Calculations at the GFN1-xTB level in tblite were used to locate the biaxial strain in the (0001) plane at which Si3Ge (R3m) attains a volume per atom of 23.0 Å³, to within 0.1 Å³. Runs can be carried out only at -1.5, 0, +1.5 and +3 %, with no intermediate settings.

The search starts at 0 % with a result of 22.5 Å³.

So far the value is too low. It is known that stretching a crystal usually gives it more volume, and the search therefore continues with +1.5 %, for which we obtain 23.0 Å³.

The result lies close enough to 23.0 Å³ to fall within the tolerance, and no further runs are needed.